Calculations with SevenNet-0 in SevenNet 0.13.0 are carried out on 9 cadmium-doped crystals, one at a time, to find one with a substitution energy of 1.646 eV, within 0.070 eV. Values of the distance to the site's neighbours from earlier calculations are available for each candidate and are shown in the table below.

```
candidate    crystal structure                                                              defect  mean distance to neighbours (Å)
InAlSb2                    R3m  Cd-doped, −1% biaxial strain in the (0001) plane, cell of 28 atoms                            2.806
AlGaInN3                  P3m1                                          Cd-doped, cell of 36 atoms                            2.188
Al3CoAg2                  P3m1                                          Cd-doped, cell of 24 atoms                            2.530
GaIn2Sb3                  Imm2                                          Cd-doped, cell of 30 atoms                            2.839
InCuTeS                    R3m                                          Cd-doped, cell of 28 atoms                            2.790
Al2GaInAsP3                 Cm                                          Cd-doped, cell of 48 atoms                            2.556
Si3N4                     P31c                                          Cd-doped, cell of 28 atoms                            2.132
Sc3GaN4                   Pmm2                                          Cd-doped, cell of 32 atoms                            2.320
ZnInAsSe                   R3m                                          Cd-doped, cell of 28 atoms                            2.713
```

Among cadmium-doped crystals, a larger distance to the site's neighbours has mostly been found together with a lower substitution energy in earlier results, and the search is directed accordingly.

Cd-doped InAlSb2 is taken as the first candidate. The calculated substitution energy is -0.095 eV.

Since the result falls short of the target, the next candidate should have a smaller distance to the site's neighbours. Cd-doped Al2GaInAsP3, at 2.556 Å, is selected and yields 1.427 eV.

Fitting a straight line to the last two points gives a distance to the site's neighbours of roughly 2.520 Å for the target. Among the candidates left, Cd-doped Al3CoAg2, with 2.530 Å, is closest. Its result is 1.181 eV.

The result for Cd-doped Al3CoAg2 moved away from the target, contrary to the rule of thumb, which shows that the distance to the site's neighbours is not the only factor. The search continues. As the result is too low, a candidate with a smaller distance to the site's neighbours is taken next. For Cd-doped Sc3GaN4 (2.320 Å), the calculation gives 1.622 eV.

This crystal is therefore the one sought, and the search ends after four runs.